Finding the biaxial strain in the (0001) plane that gives NiAuSn2 (P-6m2) the wanted volume per atom

The question here is what biaxial strain in the (0001) plane brings the volume per atom of NiAuSn2 (P-6m2) to 19.987 Å³, to within 0.030 Å³. Calculations with MACE-MPA-0 in MACE answer it. The settings we could run are -3.6, -2.4, -1.2 and 0 %. Nothing in between was computed.

At 0 % the result is 20.533 Å³.
Stretching a crystal usually gives it more volume. Given that the value is too high, -2.4 % is the sensible next setting, and it gives 20.129 Å³.
A straight line through the last two runs reaches the target at about -3.2 %. The nearest available setting is -3.6 %, which gives 20.004 Å³.
Good enough. The search ends here, after three runs in total.